At what share of Sc replaced by In does the maximum zone-centre vibration frequency of ScN (rock salt) reach 508.22 cm⁻¹, within 3.00 cm⁻¹? We answer this with r2SCAN calculations in the unnamed code. Pick from 0, 25, 50, 75 and 100 %. Those are the only settings we can run.

The first run, at 100 %, gives 500.54 cm⁻¹.

Since the first setting was at the end of the list and gave a value that is too low, the remaining settings all lie on one side. We take 50 %. The result is 526.35 cm⁻¹.

Using a straight line through the last two runs, we expect the target near 85 %. The closest setting is 75 %, and it gives 510.19 cm⁻¹.

Good, that is within the tolerance. No more runs are needed.